Calculations with PBEsol in CP2K are used to find at which strain along [100] under uniaxial stress the volume per atom of Ti2GeO6 (C222) equals 19.013 Å³, within 0.008 Å³. Calculations are available only at -1.2, 0, +1.2 and +2.4 %.

Starting at +2.4 %, the result is 19.061 Å³. The value found up to this point is too high. Stretching a crystal usually gives it more volume, so the search moves to 0 %, where the result is 18.959 Å³. Drawing a straight line through the last two results puts the target near +1.3 %. The run is made at +1.2 %, the nearest available setting, and gives 19.013 Å³. This meets the target of 19.013 Å³ within the tolerance, which ends the search.